The task was to find, among 11 crystals that contain aluminium, one whose volume per atom was 13.7 Å³ within 0.5 Å³. Candidates were calculated one at a time with PET-MAD-S 1.6 in UPET 0.3.1.

Each candidate's mean atomic mass, known beforehand, is listed here.

```
candidate          mean atomic mass (u)
AlCuO2 (P6_3/mmc)                  30.6
Al5In3Sb8 (P3m1)                   90.8
LaAl3Cu (I4mm)                     56.7
Mg4AlIn3 (R-3m)                    58.6
Al2B4P5N (Cm)                      22.2
Al3In5N8 (Cmm2)                    47.9
AlGa5As6 (P3m1)                    68.8
Ti5Al2C3 (R-3m)                    32.9
Al2GaSb2N (Cm)                     63.5
Sc3AlGa2N6 (C2/m)                  32.1
AlAs (wurtzite)                    51.0
```

The choice was guided by earlier results for crystals that contain aluminium: a higher mean atomic mass mostly went with a larger volume per atom.

First, Al2B4P5N was calculated and gave 12.8 Å³. To bring the value up, we picked Sc3AlGa2N6, with a higher mean atomic mass of 32.1 u, and obtained 10.2 Å³. Against the rule, the result for Sc3AlGa2N6 was further from the target. Factors other than the mean atomic mass played a part, and the search went on. Since the result was too low, we chose Al3In5N8, with a higher mean atomic mass of 47.9 u. It gave 13.4 Å³. That matched the target of 13.7 Å³, so the search stopped after three runs.